Our question: among 12 crystals that contain oxygen, which one has a density of 6.261 g/cm³, to within 0.100 g/cm³? Each candidate is calculated separately with SevenNet-0 in SevenNet.

We already have the mean atomic mass for all the candidates, as listed here.

| candidate | structure | mean atomic mass (u) |
|---|---|---|
| SnPbO3 | cubic perovskite | 75 |
| RuO2 | Pa-3 | 44 |
| CsKNClO8 | I-4m2 | 29 |
| YNbO4 | P2/c | 41 |
| Sr2ZrTiO6 | P4/mmm | 41 |
| TaNbO4 | Pmn2_1 | 56 |
| HfSnO4 | P-4m2 | 60 |
| Sr4Zr3HfO12 | P4/m | 50 |
| Sr2ZrHfO6 | Fm-3m | 54 |
| Sr2FeCuSO3 | P4/nmm | 47 |
| Sb2POF | P4/nmm | 62 |
| ZrHf2GeO8 | P-42m | 54 |

For crystals that contain oxygen, earlier results suggest that a higher mean atomic mass usually goes with a higher density. This helps us decide which candidate to try.

We start with YNbO4. The calculation gives 5.363 g/cm³. To bring the value up toward the target, we try Sr2FeCuSO3, with a higher mean atomic mass of 47 u. The result is 5.079 g/cm³. The result for Sr2FeCuSO3 moved away from the target, against the rule of thumb. So the mean atomic mass is not all that counts, and we go on with the search. To bring the value up toward the target, we try Sr2ZrHfO6, with a higher mean atomic mass of 54 u. The result is 6.198 g/cm³. This lies within the tolerance, so the search ends with this crystal.